## Matching a wanted density within crystals of space group Pn-3m that contain oxygen

The goal is a crystal with a density of 6.44 g/cm³. A deviation of up to 0.20 g/cm³ is accepted. There are 9 crystals of space group Pn-3m that contain oxygen to choose from. We calculate them one by one with PET-OMAD-S in UPET 0.3.1.

We already know the mean atomic mass of every candidate. The values are listed here.

```
candidate,mean atomic mass (u)
Cu2O,48
In2O,82
Li2O,10
Na3LiO2,18
NaLi3O2,13
Na2O,21
Ag2O,77
KNa3O2,23
Hg2O,139
```

Among crystals of space group Pn-3m that contain oxygen, earlier results link a higher mean atomic mass to a higher density in most cases. This guides the search.

The search begins with Hg2O, which gives a density of 10.51 g/cm³. The result is too high. We turn to a lower mean atomic mass and choose In2O (82 u). It yields 6.34 g/cm³. This meets the target of 6.44 g/cm³, so the search ends here.